### Selecting one of the crystals that contain niobium by its formation energy

Target: a formation energy of −0.8473 eV/atom, within 0.1000 eV/atom. Candidates: 12 crystals that contain niobium. Each is calculated with HSE06 in VASP, one at a time. Earlier calculations provide the volume per atom for all candidates. They are listed here.

```
candidate,volume per atom (Å³)
TaNbAs2 (Imm2),17.1
NbAu3Te3Se (R3m),30.5
BaNbNO2 (P4mm),14.6
NbRuP (half-Heusler),16.1
KNaTaNbO6 (Pmmm),12.4
Nb3Pt (Pm-3n),17.0
NbCu3S4 (I-42m),19.1
Ba2TiNbO6 (Fm-3m),13.1
BaCaScNbO6 (R3),13.2
BaScNbSnO6 (R3m),13.9
Li3NbO4 (I-42m),11.4
BaSrScNbO6 (R3),13.5
```

Earlier data on crystals that contain niobium show a trend. A larger volume per atom mostly comes with a higher formation energy.

First candidate: KNaTaNbO6. Result: −2.6932 eV/atom.

This is too low. A crystal with a larger volume per atom is next: NbCu3S4, with 19.1 Å³. It gives −0.6368 eV/atom.

From a straight line through the last two points, the target lies near a volume per atom of 18.4 Å³. We take TaNbAs2, at 17.1 Å³, and get −0.8108 eV/atom.

That is within the tolerance, so this crystal is the one sought. The search took three runs.